### Searching films that contain gallium for a target work function

The aim is to find a crystal among 10 films that contain gallium whose work function is 4.014 eV, accurate to 0.040 eV. Candidates are run one at a time with PBE in the unnamed plane-wave code. The table below lists the mean nearest-neighbour distance for each candidate, taken from earlier calculations.

```
candidate	crystal structure	film	mean nearest-neighbour distance (Å)
GaCoAgO3(100)	Pmn2_1	4.0 Å	1.9559
GaCoCuAs(010)	Pmn2_1	5.8 Å	2.4288
Ga3Ge2(10-11)	R-3m	7.9 Å	2.7437
Al2GaPtRu2(100)	Cmmm	8.5 Å	2.5877
Li2Ga4PtRh(10-10)	R-3m	3.8 Å	2.5441
ZrGa3(100)	I4/mmm	10.0 Å	2.7515
Ga2CO(11-20)	P3m1	10.0 Å	1.9464
AlGa2P2N(010)	–	12 Å, N at the surface	2.1517
GaNi2As(100)	Pmn2_1	10.4 Å	2.3432
GaPt(001)	P2_13	5.0 Å	2.5260
```

For films that contain gallium, previous results suggest that the work function is usually smaller when the mean nearest-neighbour distance is larger. This steers the search.

The first candidate is GaPt(001), and its work function comes out as 4.772 eV.

Since the value is too high, a crystal with a larger mean nearest-neighbour distance comes next. That is ZrGa3(100), at 2.7515 Å, and it yields 4.002 eV.

This is within tolerance. The answer is ZrGa3(100), with a value of 4.002 eV, found after two runs.